This search targets a density of 5.56 g/cm³, within 0.01 g/cm³, for Zn2SiGeN4 (Pc), varying the strain along [001] under uniaxial stress. All runs use PET-MAD-S 1.6 in UPET 0.3.1. Calculations are available only at the following settings: -2.4, -1.2, 0, +1.2 and +2.4 %.

The search starts at 0 %, with a result of 5.53 g/cm³. It is known that stretching a crystal usually lowers its density. As the value was too low, the search moved to -2.4 %, and the result was 5.60 g/cm³. Linear estimation from the last two runs places the target near -1.0 %. The closest available setting, -1.2 %, gives 5.56 g/cm³. This meets the target within the tolerance. In total, three runs were needed.